At which thickness of a film with (110) faces does the electron affinity of BaSrO2 (P4/mmm) come to 1.47 eV, to within 0.01 eV? Calculations with optB88-vdW in CP2K are used to answer this. All structures used here were previously relaxed with PBE. Calculations are available only at the following settings: 5.4, 8.2, 10.9 and 13.6 Å.

The first run, at 13.6 Å, gives 1.45 eV. At the extreme setting used first, the value was too low. This leaves only the settings on one side to be tried. The run at 10.9 Å gives 1.47 eV. The search concludes after two runs: at 10.9 Å the 1.47 eV target is met, with 1.47 eV.